The question addressed is at which biaxial strain in the (110) plane the Fermi velocity of TiCu (P4/nmm) reaches 3.906 ×10⁵ m/s, within 0.005 ×10⁵ m/s. This is answered by PBEsol calculations in GPAW 26.7.0. The choice of setting is confined to -3.6, -2.4, -1.2 and 0 %, as runs cannot be performed anywhere else.

A first run was made at -3.6 %, giving 4.056 ×10⁵ m/s. Since the first run, at an extreme setting, gave a value that was too high, the settings on one side only are left. The next run is made with -1.2 %, giving 3.921 ×10⁵ m/s.

The next run was made further along, at 0 %, because the last step had not gone far enough. It gave 3.908 ×10⁵ m/s. This agrees with the target of 3.906 ×10⁵ m/s within the tolerance. The search is therefore completed, after three runs.